We want to find the pressure at which the density of Al2CoRu (P4/mmm) comes to 7.310 g/cm³, to within 0.020 g/cm³, using PBE calculations in GPAW. We can run the calculation at 0, 3, 6 and 9 GPa, but not at settings between these values.

A first run at 0 GPa yields 6.992 g/cm³.

Our current value was too low. Physics helps here: pressure raises the density. That fixes the side of the next setting, 6 GPa, and the run there gave 7.204 g/cm³.

From a linear estimate through the last two points, the target lies near 9.0 GPa. We ran the closest available setting, 9 GPa, and obtained 7.302 g/cm³.

This lies close enough to the target value of 7.310 g/cm³, so no further runs are needed.